## Which of the crystals that contain magnesium reaches the wanted band gap?

The goal is a band gap of 3.0 eV, within 0.2 eV, among 13 crystals that contain magnesium. We calculate candidates one by one with HSE06@PBE in GPAW. A relaxation with PBEsol provides the crystal structures for these calculations.

The following table gives the mean atomic mass, known in advance, for each candidate.

```json
[
  {"candidate": "MgInSe2I (P2/m)", "mean atomic mass (u)": 84.8},
  {"candidate": "MgZnAl3GaO8 (R3m)", "mean atomic mass (u)": 26.3},
  {"candidate": "Mg3Te2S (P3m1)", "mean atomic mass (u)": 60.0},
  {"candidate": "Mg2SiSnN4 (Ama2)", "mean atomic mass (u)": 31.4},
  {"candidate": "SrMgO2 (P4/mmm)", "mean atomic mass (u)": 36.0},
  {"candidate": "BaCaMgTeO6 (F-43m)", "mean atomic mass (u)": 42.5},
  {"candidate": "MgBr2 (P6_3/mmc)", "mean atomic mass (u)": 61.4},
  {"candidate": "MgZn2SeS2 (P3m1)", "mean atomic mass (u)": 49.7},
  {"candidate": "MgF2 (fluorite)", "mean atomic mass (u)": 20.8},
  {"candidate": "MgIn4HgS8 (F-43m)", "mean atomic mass (u)": 67.2},
  {"candidate": "MgCdSeS (Pc)", "mean atomic mass (u)": 61.9},
  {"candidate": "MgSnSe2 (Pm)", "mean atomic mass (u)": 75.2},
  {"candidate": "Mg3CdHg4O8 (Pm)", "mean atomic mass (u)": 69.7}
]
```

For crystals that contain magnesium, earlier results link a higher mean atomic mass to a smaller band gap in most cases, and we pick candidates accordingly.

The first candidate is BaCaMgTeO6, and its band gap comes out as 4.2 eV.

Since the value is too high, we try MgZn2SeS2, which has a higher mean atomic mass (49.7 u). It gives 2.9 eV.

This crystal matches the target of 3.0 eV, and the search ends.